### Candidates among crystals that contain sulfur for a wanted minimum direct gap

The question was which of these 12 crystals that contain sulfur has a minimum direct gap of 4.004 eV, give or take 0.100 eV. I ran the candidates one by one with LAK in VASP 6.6.1. The structures were relaxed with PBEsol before these calculations.

The mean atomic mass is already known for every candidate. Here it is:

```json
[
  {"candidate": "PbSO3 (P2_1/m)", "mean atomic mass (u)": 57.5},
  {"candidate": "Pb7Se3S4 (R-3m)", "mean atomic mass (u)": 129.7},
  {"candidate": "BaHfSO2 (P4/mmm)", "mean atomic mass (u)": 76.0},
  {"candidate": "MgSO4 (Cmcm)", "mean atomic mass (u)": 20.1},
  {"candidate": "Cd2Hg6SeS7 (Cm)", "mean atomic mass (u)": 108.2},
  {"candidate": "AgBi2S3Cl (P2_1/m)", "mean atomic mass (u)": 93.9},
  {"candidate": "Ag2GeS3 (Cmc2_1)", "mean atomic mass (u)": 64.1},
  {"candidate": "BaCd2S3 (Cmmm)", "mean atomic mass (u)": 76.4},
  {"candidate": "Cd2SeS (R3m)", "mean atomic mass (u)": 84.0},
  {"candidate": "TlBiS2 (R-3m)", "mean atomic mass (u)": 119.4},
  {"candidate": "FeTeS (Pmn2_1)", "mean atomic mass (u)": 71.8},
  {"candidate": "TlAg2PS4 (I-42m)", "mean atomic mass (u)": 72.4}
]
```

Earlier results for crystals that contain sulfur show that those with a higher mean atomic mass mostly have a smaller minimum direct gap. I used that to pick the next candidate.

The first candidate was TlAg2PS4. Its minimum direct gap came out at 2.222 eV. That is too low, so I picked a crystal with a lower mean atomic mass: Ag2GeS3, at 64.1 u. It gave 1.330 eV. The rule of thumb failed for Ag2GeS3. Its result moved away from the target, so mean atomic mass doesn't decide everything. The search went on. Since the value is too low, the next candidate should have a lower mean atomic mass. MgSO4, with 20.1 u, gives 6.609 eV. The value was too high, so the next candidate needed a higher mean atomic mass. PbSO3 has 57.5 u. Its result was 4.011 eV. This one fits, so I stopped here.